We ask at which pressure the density of Lu2ScAlO6 (I4/m) reaches 8.20 g/cm³, within 0.02 g/cm³, and answer this with calculations using r2SCAN in VASP 6.6.1. Runs are available at 0, 3, 6 and 9 GPa and at no other settings.

The search starts at 0 GPa, where the result is 7.85 g/cm³. The value so far is too low. Since pressure raises the density, the search moves to 6 GPa, which gives 8.08 g/cm³. The two most recent runs define a straight line that meets the target at about 9.1 GPa. The run at 9 GPa, the nearest available setting, gives 8.19 g/cm³. This meets the target of 8.20 g/cm³ within the tolerance, so no further runs are needed.